AlGaPN (R3m): finding the right pressure for a target lattice parameter a

What pressure puts the lattice parameter a of AlGaPN (R3m) at 3.3801 Å? Within 0.0040 Å is good enough. We try settings one by one with r2SCAN in VASP. Runs are possible at 0, 2.5, 5 and 10 GPa. That's the full list.

We start at 0 GPa. That gives 3.4651 Å. Our value is too high. Because pressure usually shortens the lattice parameters, the next step is 5 GPa. It gives 3.4192 Å. The straight line through the last two results reaches the target near 9.3 GPa. So next is 10 GPa, the closest we have. That gives 3.3773 Å. That is within the tolerance. We stop here.

This table collects the runs we just went through, in order.

| pressure (GPa) | a (Å) |
|---|---|
| 0 | 3.4651 |
| 5 | 3.4192 |
| 10 | 3.3773 |